This search looks for the thickness of a film with (001) faces that gives VNi2 (Immm) a density of states near the Fermi level of 1.061 states/eV per atom, with a tolerance of 0.040 states/eV per atom. All runs use PBEsol in Quantum ESPRESSO. Runs are available only at 3.8, 7.5, 11.3 and 15 Å.

Starting at 3.8 Å gives a value of 1.998 states/eV per atom. The starting setting lay at the limit of the range, and its value exceeded the target. All remaining candidates lay on one side of it. 7.5 Å was tried next and gave 1.410 states/eV per atom.

Still short of the target after a step in the right direction, the search moves on to 15 Å: 1.087 states/eV per atom. The target of 1.061 states/eV per atom is met within the tolerance, and the search is complete.

All runs are listed below in the order in which they were carried out.

| thickness (Å) | DOS within 0.2 eV of the Fermi level (states/eV per atom) |
|---|---|
| 3.8 | 1.998 |
| 7.5 | 1.410 |
| 15 | 1.087 |